Finding the biaxial strain in the (111) plane that gives BAs (zinc blende) the wanted volume per atom

Calculations with Quantum ESPRESSO at the PBEsol level are employed to determine the biaxial strain in the (111) plane at which the volume per atom of BAs (zinc blende) equals 13.741 Å³ within 0.040 Å³. It should be kept in mind that the available settings are limited to -1.6, -0.8, 0, +0.8 and +1.6 %.

A calculation at 0 % provides the starting value of 13.554 Å³. The result so far was too low, and since stretching a crystal usually gives it more volume, the next run used +1.6 %, which gave 13.940 Å³. Drawing a straight line through the last two points suggests roughly +0.78 %, so the run is made at the nearest setting, +0.8 %, which yields 13.746 Å³. This value is within the tolerance of the target, so no further runs were needed, and the search was complete after three runs.

All of the runs mentioned in this section appear in the table below, listed in the order they were performed.

```
strain (%),volume per atom (Å³)
0,13.554
1.6,13.940
0.8,13.746
```